# Selection of crystals of three elements by Debye temperature

Among 12 crystals of three elements, one is sought whose Debye temperature equals 206.65 K, to within 20.00 K. Candidates are calculated one after another with PET-OMat-S, using UPET 0.3.1.

Previous calculations have established the mean nearest-neighbour distance of each candidate, and these values are summarized in the table.

| candidate | structure | mean nearest-neighbour distance (Å) |
|---|---|---|
| NbV3O8 | P2/m | 1.932 |
| InCu6Bi | Pmm2 | 2.604 |
| TiNb3N4 | R-3m | 2.189 |
| B5P4N | Cm | 1.821 |
| Si3GeSn2 | Imm2 | 2.524 |
| HfNiPb | half-Heusler | 2.686 |
| InAg6Sn | Pmm2 | 2.932 |
| NiSnTe2 | R-3m | 2.793 |
| TaNb3N4 | Pmm2 | 2.235 |
| Mn5Ni4Pt3 | Pm | 2.590 |
| Hg2SeS | R-3m | 2.830 |
| Mg3ZnSi2 | Pn-3m | 2.709 |

The choice of candidates rests on earlier findings for crystals of three elements, according to which their mean nearest-neighbour distances and Debye temperatures mostly vary in opposite directions.

The first calculation concerns Si3GeSn2 and yields a Debye temperature of 292.89 K. Because this value is above the target, the next calculation concerns InCu6Bi, whose mean nearest-neighbour distance is larger, at 2.604 Å. It returns 250.64 K. A linear estimate based on the last two calculations gives a mean nearest-neighbour distance of approximately 2.687 Å. The search continues with HfNiPb, whose mean nearest-neighbour distance of 2.686 Å is the nearest available, and obtains 282.04 K. The result for HfNiPb moved away from the target, contrary to the rule of thumb, which shows that the mean nearest-neighbour distance does not determine the outcome alone. The search continues nonetheless. Since the value exceeds the target, the search turns to a crystal with a larger mean nearest-neighbour distance, namely NiSnTe2 (2.793 Å). The result is 202.29 K. The value lies within the tolerance of the target, and the crystal sought has been identified after four runs.